One by one, 8 films with (11-20) faces can be calculated with HSE06+D3(BJ)-ATM in the unnamed plane-wave code. The question is which of them has an ionisation energy of 5.13 eV, within 0.07 eV. The atomic positions and cell shapes were taken from PBE relaxations done beforehand. From earlier calculations, the band gap of each candidate is already known:

```
candidate,crystal structure,film,band gap (eV)
GaIn3As4(11-20),R3m,4.3 Å,2.1
Mg3ZnO4(11-20),R-3m,4.5 Å,2.0
InGaZnO4(11-20),R3m,5.0 Å,2.6
CdHgTeS(11-20),R3m,4.5 Å,2.3
LaY4N5(11-20),R-3m,3.5 Å,1.4
GaInSb2(11-20),R3m,11.4 Å,1.0
Al3In2Sb5(11-20),R3m,9.0 Å,1.4
Zn2SeS(11-20),P3m1,9.9 Å,3.2
```

Within films with (11-20) faces, earlier results link a larger band gap to a higher ionisation energy in most cases. That link steers the choice.

For GaIn3As4(11-20), the first candidate, the result is 5.56 eV. The value is above the target, so the next choice is Mg3ZnO4(11-20), with a smaller band gap of 2.0 eV, and it gives 5.13 eV. That is close enough to the target to end the search, after two runs, with this crystal.